# Finding the share of Ti replaced by Sn that gives TiO2 (rutile) a target maximum zone-centre vibration frequency

For TiO2 (rutile), we search for the share of Ti replaced by Sn that gives a maximum zone-centre vibration frequency of 764.33 cm⁻¹ within 4.00 cm⁻¹, using PBEsol in VASP. Runs exist only at the following settings: 0, 25, 50, 75 and 100 %.

The first run, at 0 %, gives 794.73 cm⁻¹.
A value that is too high at the outermost setting leaves only one direction open. The search therefore tries 50 % next and obtains 755.26 cm⁻¹.
The target lies between the results at 0 % and 50 %, so the next run goes to 25 %, between them. It gives 774.29 cm⁻¹.
No setting meets the target. The results at 25 % and 50 %, two neighbouring settings, bracket 764.33 cm⁻¹, but neither lies within the tolerance. The closest is 50 %, with 755.26 cm⁻¹, and a straight line between the two results reaches the target at about 38 %.